## Screening crystals that contain strontium for a target longitudinal speed of sound

The longitudinal speed of sound of 15 crystals that contain strontium is calculated one by one with PET-OMat-S (UPET) until one reaches 4.0 km/s within 0.1 km/s.

Earlier calculations give the following mean nearest-neighbour distance for the candidates.

```
candidate             mean nearest-neighbour distance (Å)
Sr4AlGa3Si4H4 (P3m1)                                2.122
BaSrMn2O6 (Fm-3m)                                   2.139
SrPd2O6 (P-31m)                                     2.042
SrCaAsI (Pmm2)                                      2.963
SrCaRu2O6 (Fm-3m)                                   2.135
SrMg2Bi2 (P-3m1)                                    3.075
Ba3SrSi8 (R32)                                      2.752
SrNiSi2O6 (C2/c)                                    1.762
BaSrCd4Si4 (Cm)                                     2.792
RbSr3AsSe2 (P4/mmm)                                 3.102
SrLi4Se2I2 (P4/mmm)                                 2.718
SrRhAs (P6_3/mmc)                                   2.738
SrRuNO2 (P4/mmm)                                    2.117
SrLaFe2O5 (P4/mmm)                                  2.146
SrLaPd4Ge4 (Pmmn)                                   2.705
```

Guide for the search: in earlier results for crystals that contain strontium, longitudinal speed of sound mostly falls as mean nearest-neighbour distance rises, a larger mean nearest-neighbour distance going with a lower longitudinal speed of sound.

Start with SrCaRu2O6: 6.3 km/s. Above target. The next candidate, SrCaAsI, has a larger mean nearest-neighbour distance of 2.963 Å and returns 2.8 km/s. Linear estimate puts the mean nearest-neighbour distance at about 2.679 Å, so SrLaPd4Ge4 (2.705 Å) is next. It gives 4.0 km/s. Accepted as the crystal looked for. Total: three runs.